**Adjusting the biaxial strain in the (0001) plane to reach a set minimum direct gap in Sc4InN5 (R-3m)**

To establish the biaxial strain in the (0001) plane that gives Sc4InN5 (R-3m) a minimum direct gap of 1.56 eV (tolerance 0.01 eV), a series of PBE calculations was performed with VASP 6.6.1. Runs are available at 0, +0.8, +1.6 and +2.4 % and at no other settings.

The search started at +0.8 %, where the value obtained was 1.48 eV. With the value too low and only one run available, the direction was uncertain, so a second calculation was carried out at +1.6 %. It gave 1.53 eV.

The last two results, joined by a straight line, point to about +2.08 %. A calculation at the nearest available setting, +2.4 %, gave 1.56 eV. With this value inside the tolerance, the search was concluded.